# Finding the pressure at which Na3CuI4 (R-3m) reaches a target lattice parameter c

Target: a lattice parameter c of 43.265 Å for Na3CuI4 (R-3m), within 0.060 Å. Setting to vary: pressure. Each value is calculated with PBE in VASP. The setting is limited to a fixed set. It can take 0, 0.5, 1, 1.5 and 2 GPa, and nothing in between.

Starting at 1 GPa gives 43.802 Å. So far the value is too high. Physics helps here: pressure usually shortens the lattice parameters. The next run therefore uses 1.5 GPa and gives 43.494 Å. The linear estimate from the last two runs is about 1.87 GPa. We take 2 GPa, the closest available setting. The result is 43.233 Å. At 2 GPa we get 43.233 Å. This is within the tolerance, so the search ends here after three runs.

Below are all the runs from above. They appear in the order in which they were made.

| pressure (GPa) | c (Å) |
|---|---|
| 1 | 43.802 |
| 1.5 | 43.494 |
| 2 | 43.233 |